This memo reports a search among 11 crystals of space group I-4m2 for one with a volume per atom of 13.630 Å³, to within 0.700 Å³. Candidates are calculated one after another with PBE using VASP. For guidance, the table gives the already known mean atomic mass of every candidate.

| candidate | mean atomic mass (u) |
|---|---|
| NbMoO4 | 42.14 |
| AlGa2BiAs2 | 87.54 |
| ScGaGeSe4 | 71.88 |
| ZrGeO4 | 37.98 |
| KAlF4 | 23.68 |
| In2SnTe2S2 | 95.38 |
| GaIn4Bi3As2 | 130.58 |
| SmGa3Au | 111.30 |
| Sc2GeS4 | 41.54 |
| SnSb | 120.23 |
| YSc2AlN4 | 32.73 |

For crystals of space group I-4m2, earlier results link a higher mean atomic mass to a larger volume per atom in most cases. The choice of candidates follows that trend.

A first calculation for ZrGeO4 returns 12.829 Å³.

Next, NbMoO4, picked for its higher mean atomic mass of 42.14 u because the last value was too low. It returns 13.168 Å³.

The crystal meets the requirement, so no further candidates are checked. Total: two runs.